# A search over biaxial strain in the (001) plane for a chosen density of Y2Tl2S3O (Pm)

Calculations with PBEsol in VASP 6.6.1 were used to determine at which biaxial strain in the (001) plane the density of Y2Tl2S3O (Pm) came to 6.295 g/cm³, within 0.010 g/cm³. Runs could be performed only at -2, -1, 0, +1 and +2 %.

At 0 %, the first run gave 6.142 g/cm³. The result up to this point had been too low. As stretching a crystal usually lowers its density, -2 % lay on the side that should correct this, and it gave 6.296 g/cm³. Since this fell within the tolerance, the search stopped after two runs. According to an interpolation between the runs, exactly 6.295 g/cm³ corresponded to about -1.99 %.